Selecting among films that contain hafnium by ionisation energy

Calculations with r2SCAN in VASP 6.6.1 are used to search 10 films that contain hafnium for one with an ionisation energy of 7.48 eV, within 0.08 eV. Only one candidate is calculated at a time. For each candidate, the band gap has been calculated previously. These values are collected in the table.

```
candidate,crystal structure,film,band gap (eV)
HfMoN2O2(001),C2/m,13.0 Å,1.465
HfO2(001),P2_1/c,5.2 Å,4.787
HfTe2(001),Fd-3m,8.4 Å,0.279
ZrHf3O8(100),Cmmm,10.3 Å,3.097
HfSnS4(110),Imma,10.3 Å,1.434
Zr2HfS6(0001),P-3m1,8.7 Å,0.975
HfTiO4(100),I-4m2,7.8 Å,3.416
ZrHfSe4(010),P2_1/m,7.9 Å,1.093
HfSnO4(100),C2/m,15.8 Å,2.476
HfSiO4(100),P-42_1m,9.0 Å,5.192
```

Earlier results for films that contain hafnium show a tendency for a larger band gap to go with a higher ionisation energy, and this tendency guides the search.

Zr2HfS6(0001) is calculated first. The result is 5.69 eV. Since the result falls short of the target, the next candidate should have a larger band gap. HfO2(001) is chosen (4.787 eV), and 7.44 eV is obtained. The search is concluded here, as this crystal gives the required value.